This section determines the biaxial strain in the (010) plane at which the minimum direct gap of Y2SiGeO7 (Cm) reaches 5.023 eV, within 0.004 eV. The question is answered by calculations with r2SCAN in VASP. The calculations rest on crystal structures obtained beforehand by relaxation with PBE. Results can be obtained at -1, -0.5, 0, +0.5 and +1 %, and at no other settings.

At 0 %, the first run produces a value of 4.993 eV. The value falls short of the target, but one run gives no indication of the direction to take. A second run at −1 % gives 5.025 eV. With this result the target of 5.023 eV is met within the tolerance, and the search is complete.